# Adjusting biaxial strain in the (001) plane to reach a set density for AlInBi2 (P-4m2)

The density of AlInBi2 (P-4m2) is to be brought to 6.22 g/cm³ (tolerance 0.01 g/cm³) by varying the biaxial strain in the (001) plane. Each run uses PBE in ABINIT 10.8.3. Runs can be set up at 0, +0.8, +1.6 and +2.4 %. Intermediate settings are not possible.

Run 1, at 0 %, gives 6.35 g/cm³.
The value is too high. Stretching a crystal usually lowers its density, so the search moves to +0.8 %, which gives 6.31 g/cm³.
A straight line through the last two runs reaches the target at about +2.60 %. Nearest available setting +2.4 %: 6.22 g/cm³.
That meets the target 6.22 g/cm³ within tolerance. Search stopped after three runs.